We seek the pressure for which the volume per atom of TaVN2 (P-6) equals 9.880 Å³ within 0.009 Å³. The calculations are done with LDA using SIESTA. Calculations could be carried out at 0, 1.5, 3, 4.5 and 6 GPa and at no other settings.

The first run, at 0 GPa, gives 10.009 Å³.
The value obtained so far is too high. Since pressure lowers the volume per atom, the search moves to 3 GPa. This run gives 9.919 Å³.
The last two runs suggest, on a straight line, a setting of about 4.3 GPa. The closest available choice is 4.5 GPa, which gives 9.876 Å³.
This value meets the target of 9.880 Å³ within the tolerance. The search is complete.

For reference, every run from this screening is given below. The rows follow the order of execution.

```
pressure (GPa),volume per atom (Å³)
0,10.009
3,9.919
4.5,9.876
```